**Matching a wanted shear modulus within a set of crystals of four elements**

We looked for a crystal with a shear modulus of 16.8 GPa, within 4.0 GPa, among 11 crystals of four elements. Each candidate was calculated in turn with PET-OMat-S in UPET 0.3.1. Values of the mean nearest-neighbour distance, known for each candidate from earlier work, are given in the table below.

```
candidate	mean nearest-neighbour distance (Å)
In2FeCu4W (R-3m)	2.6496
CoNi3SiGe (P3m1)	2.3442
Ta4Nb4PC7 (Imm2)	2.2805
TiTa2NbO8 (Pmmm)	2.0120
Ti3Co2Pt2Si (Pm)	2.4094
La2TiRuO6 (R-3)	2.0742
ScAl2In3N6 (P2/m)	2.1913
Ta5WC2N4 (Cm)	2.0851
Ba2CrCuF8 (Fmmm)	2.0801
MgCdHgSe3 (P3m1)	2.6492
Al4Ga2SbAs5 (P3m1)	2.5048
```

Earlier results for crystals of four elements had shown that those with a larger mean nearest-neighbour distance mostly had a lower shear modulus, and this guided the choice.

The search began with Ta4Nb4PC7, which gave 92.9 GPa. As the value was above the target, MgCdHgSe3 was calculated next, having a larger mean nearest-neighbour distance, 2.6492 Å. It gave 14.9 GPa. The crystal examined last was accordingly the one being looked for.